For MnCdSe2 (Cm), the aim is to find the biaxial strain in the (010) plane at which the strain normal to the plane comes to 1.8 %, within 0.2 %, using PBEsol calculations in VASP. Only the settings -1.6, -0.8, +0.8 and +1.6 % were available for the runs.

At +0.8 %, the first run yields −0.9 %. It is known that a crystal that is stretched in a plane usually gets thinner across it. With the present value too low, the next run therefore uses −1.6 %, which yields 1.9 %. Since this result is close enough to the target of 1.8 %, the search ends.